**Search among crystals that contain zinc for a specified value of the band gap**

Calculations with evGW0@r2SCAN in VASP 6.6.1 are used to find, among 13 crystals that contain zinc, a crystal whose band gap equals 1.998 eV to within 0.200 eV. Only one candidate is calculated at a time. All calculations were performed on structures previously relaxed with PBEsol. The mean atomic mass of each candidate is already known and is listed in the following table.

```
candidate            mean atomic mass (u)
Zn2GeO4 (spinel)                     38.2
MgZn3Ge2O8 (R-3m)                    35.3
Zn3SeS2 (P6_3mc)                     56.5
Zn4Te2SeS (Cm)                       78.5
ZnCd3Te4 (Cm)                       114.1
Mg3ZnTe4 (Cm)                        81.1
ZnAlGaO4 (Imma)                      32.3
MgZnAl2Ga2O8 (Imm2)                  29.4
ZnHgSeS (P3m1)                       94.3
MgZnCd2Te4 (Cm)                     103.1
Mg2ZnCdTe4 (Cm)                      92.1
Mg3ZnGe2O8 (R-3m)                    29.4
MgZnGeO4 (Imma)                      32.3
```

The choice of the next candidate was guided by earlier results for crystals that contain zinc, according to which the band gap mostly falls as the mean atomic mass rises. Starting with Zn2GeO4, a value of 3.966 eV is obtained. As the value exceeds the target, a candidate with a higher mean atomic mass is chosen, namely Zn4Te2SeS (78.5 u), which yields 2.199 eV. Assuming a linear relation between the last two points, the target corresponds to a mean atomic mass of roughly 83.1 u. Among the candidates left, Mg3ZnTe4 is closest at 81.1 u, and it yields 3.229 eV. The result for Mg3ZnTe4 moved away from the target, contrary to the rule of thumb, so the mean atomic mass alone does not determine the outcome. The search is continued. With the result above the target, MgZnCd2Te4 is selected next for its higher mean atomic mass of 103.1 u. This yields 2.354 eV. Based on a straight line through the last two values, the target lies at a mean atomic mass of approximately 112.1 u. The closest candidate not yet calculated is ZnCd3Te4, at 114.1 u, and its result is 1.923 eV. As this value lies within the tolerance of the target, the search among the crystals was concluded with this candidate.